Goal: find the biaxial strain in the (100) plane that brings the density of Sb4Te5Se (Cm) to 6.106 g/cm³ within 0.010 g/cm³, using r2SCAN+D3(BJ) calculations in VASP. The settings open to me are 0, +1, +2 and +3 %. Nothing in between can be run.

Starting point: 0 %, with a result of 6.290 g/cm³. Status: the value is too high. From physics, stretching a crystal usually lowers its density. I therefore ran +2 % next, which returned 6.104 g/cm³. That meets the target within tolerance. I ended the search after two runs. By interpolation, the setting for exactly 6.106 g/cm³ is close to +1.98 %.